Locating a crystal with a chosen band gap among crystals of four elements

Among 12 crystals of four elements, we look for one with a band gap of 1.099 eV, within 0.090 eV, calculating the band gap with PBEsol+D3(BJ) in GPAW 26.7.0 for one candidate at a time. We used structures that had previously been relaxed with PBEsol.

For guidance we list the known mean atomic mass of each candidate:

```
candidate    structure  mean atomic mass (u)
Ba2Ag2BiSb       P-3m1                 136.9
SiGeN2O             Cc                  28.9
Ga2In2SbAs3         Cm                  89.5
AgBiPI             R3m                 118.7
NaLaMg4As4        P2/m                  55.9
Al3GaB2Sb6        P31m                  75.2
AlGa2In2As5         C2                  77.1
Mg6TeSeS4         P3m1                  40.1
MgZnCdO3          P3m1                  41.7
Sb4Te3Se2S          Cm                 106.0
NaLaMg4Bi4        P2/m                 109.5
NaLiH4N2          Fdd2                   7.7
```

Earlier results for crystals of four elements show that those with a higher mean atomic mass mostly have a smaller band gap, and we use this to guide the choice among them.

The search starts with NaLaMg4As4, which gives 0.834 eV. This is too low, so we turn to a crystal with a lower mean atomic mass: Mg6TeSeS4, whose mean atomic mass is 40.1 u. It gives 1.159 eV. The result falls within the tolerance, so this is the crystal the search was after.